Out of 10 crystals that contain thallium, the search looks for one with a maximum zone-centre phonon frequency without LO shift of 413.4 cm⁻¹ ± 20.0 cm⁻¹. Each candidate is calculated in turn with PBEsol in the unnamed plane-wave code.

For reference, the bulk moduli of the candidates, taken from earlier calculations, are as follows.

```
candidate    structure  bulk modulus (GPa)
KTlAs2F12          P-1                  13
NbTlO4            P2/c                 143
AlTlCu2SeS3         P1                  73
TlAg2I3           Cmcm                  17
Tl2CuAgTe4         I-4                  43
Tl3SbSe3           R3m                  23
TlCu2BSe4          I-4                  72
In2TlP3           P3m1                  62
AlTlAsP           Pmm2                  63
TlCd2AgSe4       I-42m                  51
```

For crystals that contain thallium, earlier results indicate that bulk modulus and maximum zone-centre phonon frequency without LO shift mostly rise together. Candidates with a higher bulk modulus are therefore expected to have a higher maximum zone-centre phonon frequency without LO shift.

The first calculation, for Tl3SbSe3, yields 196.4 cm⁻¹.

This result is too low. A crystal with a higher bulk modulus is therefore next. This is In2TlP3, with a bulk modulus of 62 GPa. It gives 321.0 cm⁻¹.

Too low, so the search moves to a higher bulk modulus. AlTlCu2SeS3, with 73 GPa, gives 406.1 cm⁻¹.

This crystal is the one that was sought, and the search ends here.